Finding the strain along [100] under uniaxial stress that gives LiLa4CuO8 (Cmmm) the wanted volume per atom

At what strain along [100] under uniaxial stress does the volume per atom of LiLa4CuO8 (Cmmm) come to 12.466 Å³, within 0.006 Å³? This is settled by calculations with VASP 6.6.1 using LDA. It should be kept in mind that the available settings are limited to 0, +0.8, +1.6 and +2.4 %.

At 0 %, the initial calculation yields 12.422 Å³. The result so far was too low, and since stretching a crystal usually gives it more volume, the next run used +1.6 %, which gave 12.506 Å³.

A linear estimate based on the two latest runs gives roughly +0.84 %, and the calculation at the closest available setting, +0.8 %, returns 12.464 Å³. The result is therefore close enough to the target, and the search concluded after three runs.